Among 10 crystals with the Heusler structure, we look for a transverse speed of sound of 1.427 km/s within 0.050 km/s. Candidates are run one after another with SevenNet-0 in SevenNet 0.13.0.

The table below lists the volume per atom for each candidate, as known from earlier calculations.

| candidate | volume per atom (Å³) |
|---|---|
| TiTaW2 | 16.476 |
| TaW2Mo | 16.558 |
| AlFeCo2 | 11.602 |
| TiCo2Sn | 14.116 |
| VMn2Sn | 13.708 |
| MgFeCo2 | 12.432 |
| GaFeCo2 | 11.718 |
| InFeCo2 | 13.281 |
| Al2CoRh | 12.719 |
| NbWMo2 | 16.491 |

For crystals with the Heusler structure, earlier results mostly pair a larger volume per atom with a lower transverse speed of sound. Candidates are picked with this in mind.

Starting from TiTaW2, the calculated transverse speed of sound is 1.583 km/s. With the result too high, we turn to TaW2Mo, which has a larger volume per atom (16.558 Å³). Result: 1.420 km/s. With this result, the crystal that was looked for is found after two runs.